**A target band gap among crystals that contain aluminium**

Among 13 crystals that contain aluminium, we look for one with a band gap of 1.14 eV, to within 0.07 eV. Each candidate is calculated in turn, with PBEsol+SOC in GPAW. The crystal structures had been relaxed beforehand, using PBE. We start from the known mean atomic mass of each candidate:

| candidate | structure | mean atomic mass (u) |
|---|---|---|
| Al4As3P | Amm2 | 45 |
| AlGaIn2Sb4 | P-4m2 | 102 |
| AlGaIn2As4 | P-4m2 | 78 |
| AlB2SbP2 | P3m1 | 39 |
| AlGa3As2P2 | Cm | 56 |
| Al2Pt | antifluorite | 83 |
| Ti3AlC2 | P6_3/mmc | 32 |
| Al2SeS | Pmn2_1 | 41 |
| ScAl6Cu6 | Immm | 45 |
| AlBN2 | P3m1 | 16 |
| Al2GaInP4 | P-42m | 45 |
| InAlSb2 | R3m | 96 |
| AlSb | wurtzite | 74 |

Earlier results for crystals that contain aluminium show that those with a higher mean atomic mass mostly have a smaller band gap. We use this to guide the choice. The first candidate, AlSb, comes out at 0.66 eV. Since the result is below the target, we pick AlGa3As2P2, with a lower mean atomic mass of 56 u. Result: 0.93 eV. Drawing a straight line through the two latest results, we expect the target near a mean atomic mass of 42 u. We take Al2SeS (41 u) and get 1.63 eV. That is too high, so next we take a crystal with a higher mean atomic mass: Al4As3P, whose mean atomic mass is 45 u. It gives 1.13 eV. So this is the crystal we wanted, and the search ends here.